Task: find the strain along [0001] under uniaxial stress at which the density of TiCrAlC (P3m1) reaches 4.57 g/cm³, within 0.01 g/cm³. Each run calculates the density with SevenNet-0 in SevenNet 0.13.0. Calculations can be run at -3, -1.5, 0, +1.5 and +3 % and at no other settings.

At 0 %, the first calculation gives 4.62 g/cm³. It is known that stretching a crystal usually lowers its density. As the value so far is too high, +1.5 % is chosen next and yields 4.60 g/cm³.

From a straight line through the last two results, the target lies near +3.7 %. At +3 %, the closest available setting, the result is 4.57 g/cm³. This is within the tolerance, so the search ends.

Each run from this workflow appears below, in the sequence in which it was made.

```
strain (%)  density (g/cm³)
0                      4.62
1.5                    4.60
3                      4.57
```